I want to find the biaxial strain in the (100) plane at which ZrTiO4 (Cmmm) has a volume per atom of 11.499 Å³, within 0.020 Å³. For this I use rigid-ion Morse in LAMMPS. The runs I have available cover -1.6, -0.8, 0, +0.8 and +1.6 % and nothing in between.

I begin at 0 %, which gives 11.613 Å³.

So far the result is too high, and I know that stretching a crystal usually gives it more volume. That points me to −0.8 %. It gives 11.493 Å³.

That is within the tolerance, so I stop here.

For exactly 11.499 Å³, interpolation between the runs gives about −0.760 %.